Which biaxial strain in the (0001) plane gives Ti4AlInC2 (P-6m2) a mean nearest-neighbour distance of 2.292 Å, within 0.003 Å, is determined here by calculations with PET-OMAD-S in UPET. Runs could be performed at -3, -1.5, 0, +1.5 and +3 % and at no other settings.

Starting at 0 %, the value obtained is 2.306 Å. Here the value was too high, and stretching a crystal usually moves its atoms apart. The next setting chosen on that basis was −1.5 %, giving 2.294 Å. Since this is within the tolerance of the target value, the search was complete after two runs.